Using PBEsol in VASP, I look for the share of Ga replaced by Al at which the mean nearest-neighbour distance of GaCuO2 (R-3m) equals 1.8797 Å, within 0.0009 Å. I can only run the calculations at 0, 33.3, 66.7 and 100 %, so the answer must be picked from these settings.

Starting at 100 %, I obtain 1.8688 Å. Because the first setting was already the last one available in its direction, a value that is too low leaves me with one side to search. I pick 33.3 % and obtain 1.8777 Å. I keep going the same way, to 0 %, since the last step was right but too short. It yields 1.8820 Å. The search ends without a match. The target of 1.8797 Å lies between the results for 0 % and 33.3 %, which are neighbours, yet both miss the tolerance. I report 33.3 % as the closest, with 1.8777 Å. Interpolating linearly between the two gives about 18 %.